Which of 17 crystals of three elements has an effective electron mass of 0.233 mₑ, within 0.020 mₑ? The effective electron mass is calculated for one candidate at a time. The calculations use PBEsol in VASP 6.6.1. For each candidate, the minimum direct gap has already been calculated. The values are collected below.

```
candidate  structure  minimum direct gap (eV)
KAlSe2          C2/c                      2.7
KLiO          I4/mmm                      1.6
Y2GeO5          C2/c                      4.1
CsAuBr3       I4/mmm                      0.4
Ba2PbO4         Pbam                      1.6
Si3GeO8         P3m1                      4.7
SnSiO4      I4_1/amd                      2.2
Hf2SN2      P6_3/mmc                      1.9
Mg4Te3Se         R3m                      1.9
Al5C3N      P6_3/mmc                      2.1
AlHO2         Pmn2_1                      6.0
La3AlO6         P3m1                      2.8
Hf3SnO8         P3m1                      3.9
Al2GaN3           Cm                      3.3
YGa4N5          R-3m                      0.7
NaBiO2          P4mm                      1.3
SnCO4             Cc                      2.5
```

For crystals of three elements, earlier results link two properties. When the minimum direct gap is larger, the effective electron mass is mostly larger. The search follows this trend. The first calculation is for Al2GaN3. It gives an effective electron mass of 0.267 mₑ. This lies above the target. A smaller minimum direct gap should help. La3AlO6 is taken next, with a minimum direct gap of 2.8 eV. The result is 0.650 mₑ. Against the rule of thumb, La3AlO6 moved the result away from the target. The minimum direct gap is not the only factor. The search continues. CsAuBr3 follows, chosen for its smaller minimum direct gap of 0.4 eV. Result: 0.119 mₑ. Draw a straight line through the last two results. It reaches the target near a minimum direct gap of 0.9 eV. The closest remaining candidate is YGa4N5, with 0.7 eV. Its result is 0.247 mₑ. That is close enough to 0.233 mₑ. So this crystal is the answer. It took four runs.